# Finding the biaxial strain in the (100) plane that gives NbN (I4_1md) a chosen strain normal to the plane

The goal here is to find the biaxial strain in the (100) plane at which NbN (I4_1md) has a strain normal to the plane of -0.772 %, within 0.090 %. We answer this with PET-OMat-S, using UPET 0.3.1. The runs can only be made at the following settings: -2, -1, +1 and +2 %.

As a starting point, we take +1 %. The result is -0.479 %. At this point the value is too high. It is known that a crystal that is stretched in a plane usually gets thinner across it, so the search moves to +2 %. The result there is -0.933 %. No available setting meets the tolerance. The neighbouring settings +1 % and +2 % give results on either side of -0.772 %, and of these +2 % comes closest with -0.933 %. Interpolating linearly between them, the target would be reached at about +1.6 %.